The question is which biaxial strain in the (100) plane brings the density of Bi (Cmce) to 11.42 g/cm³, within 0.01 g/cm³. Calculations with PBEsol in VASP answer it. The set of possible settings is limited to -1.5, -0.75, 0, +0.75 and +1.5 %.

At +1.5 %, the first result is 11.14 g/cm³. The value so far is too low. It is known that stretching a crystal usually lowers its density. This points to 0 %. The run there gave 11.29 g/cm³. Fitting a straight line to the last two points puts the target at about −1.30 %. The run at −1.5 %, the nearest option, gives 11.42 g/cm³. This is within the tolerance. The search ends.